Using CP2K 2026.2 with PBEsol, runs at several settings were made to find the strain along [1-100] under uniaxial stress at which the transverse strain of Ba4Ta2O9 (P6_3/m) is 0.4 %, within 0.1 %. Only the settings -2.4, -1.2, +1.2 and +2.4 % were available for the runs.

Starting at +2.4 %, the calculation returns -0.9 %.

Physics gives a clear hint here: a crystal that is stretched in one direction usually shrinks across it. With the value too low, the next setting to try was -1.2 %, and it produced 0.4 %. That is within the tolerance, so this run concluded the search.